To find which of 12 crystals of four elements reaches a minimum optical phonon frequency of 110 cm⁻¹ within 4 cm⁻¹, the minimum optical phonon frequency is calculated for one candidate after another with PET-OMat-S in UPET.

The table lists the bulk modulus of every candidate, taken from earlier calculations.

| candidate | structure | bulk modulus (GPa) |
|---|---|---|
| Al4AsP2N | R3m | 85.92 |
| VW2MoSi8 | P4/mmm | 199.31 |
| GaTlAsP | P3m1 | 51.41 |
| W3MoSi7Ge | Amm2 | 205.46 |
| Al4NiCu2Ru | Pmmm | 148.01 |
| TiCrSiC | R3m | 160.71 |
| TiTa2CrO8 | Imm2 | 183.80 |
| Mg8Te2Se3S3 | P3m1 | 43.33 |
| TiTaCoRu | P4mm | 200.96 |
| MnFe3Co2Pd2 | P4mm | 162.98 |
| Zn3BeSeS3 | P3m1 | 68.07 |
| Fe2CoCu3Pt2 | Pmm2 | 170.78 |

Among crystals of four elements, a higher bulk modulus mostly goes with a higher minimum optical phonon frequency, according to earlier results. The search uses this.

The first candidate is Zn3BeSeS3, with a calculated minimum optical phonon frequency of 53 cm⁻¹.

To bring the value up, TiCrSiC is taken next, with a higher bulk modulus of 160.71 GPa. It gives 146 cm⁻¹.

Too high. The next choice is Al4AsP2N, whose bulk modulus is lower at 85.92 GPa. It yields 67 cm⁻¹.

The result falls short of the target. Next is a crystal with a higher bulk modulus, Al4NiCu2Ru (148.01 GPa), which gives 108 cm⁻¹.

This crystal meets the criterion, so no further candidates are checked.